**Selecting among crystals of space group Cm by minimum direct gap**

The question here is which of 11 crystals of space group Cm has a minimum direct gap of 1.8 eV, within 0.1 eV, with the minimum direct gap calculated for one candidate at a time at the PBE level in VASP. The mean nearest-neighbour distance of each candidate is known from earlier calculations and is listed in the following table.

```
candidate	mean nearest-neighbour distance (Å)
Zn2Al3GaO8	1.923
Sc3GaN4	2.058
YSc2AlIn2N6	2.061
AlIn5P6	2.493
Zn2Cd4Te3Se3	2.630
Al6SbAs3P2	2.443
Al2Ga2As3P	2.435
Zn6SnTe6Se	2.672
Al4GaAsP4	2.393
Sc2TiSiO7	1.790
In2Sb2Te5Se	2.874
```

Earlier results for crystals of space group Cm show that those with a larger mean nearest-neighbour distance mostly have a smaller minimum direct gap, and this trend guided the choice of candidates. Beginning with Sc2TiSiO7, one obtains a minimum direct gap of 4.1 eV. Too high a result leads next to AlIn5P6, whose mean nearest-neighbour distance of 2.493 Å is larger, and the calculation gives 0.8 eV. The linear estimate points to a mean nearest-neighbour distance of about 2.280 Å, and among the crystals still available Al4GaAsP4, at 2.393 Å, lies closest. It gives 1.8 eV. This crystal is therefore the one that was sought, and the search ended there.